Which crystal has a formation energy of −0.8413 eV/atom, within 0.0900 eV/atom? There are 10 crystals of three elements to choose from. We calculate the formation energy for one at a time, with revPBE in SIESTA 5.4.2. Each candidate's mean nearest-neighbour distance is known from earlier calculations and is shown in the table.

```
candidate  structure  mean nearest-neighbour distance (Å)
TaNbO4          Cmmm                               2.0377
CdZnS2          P3m1                               2.4529
TaRuC2           P-6                               2.1106
ZrTi3N4         Cmmm                               2.1553
SrAg4Sb2        R-3m                               2.9711
TiWO5           I4mm                               1.8679
GaAlN2          R-3m                               2.0857
LiTaO3           R-3                               1.9810
ZrTaC2        P4/mmm                               2.2881
ZrNbN2         P-6m2                               2.2505
```

To choose, we look at earlier results for crystals of three elements. There, a higher formation energy mostly goes with a larger mean nearest-neighbour distance. Start with SrAg4Sb2. Its formation energy is −0.3346 eV/atom. Too high. We move to a smaller mean nearest-neighbour distance and choose CdZnS2 (2.4529 Å). This gives −0.6568 eV/atom. Draw a straight line through the last two points. It meets the target near a mean nearest-neighbour distance of 2.1562 Å. The closest remaining candidate is ZrTi3N4 (2.1553 Å). The result is −1.7541 eV/atom. A linear estimate from the last two results gives a mean nearest-neighbour distance of about 2.4029 Å. Among the crystals left, ZrTaC2 is nearest, at 2.2881 Å. There we get −0.8121 eV/atom. The search ends here, since this crystal is the one we looked for.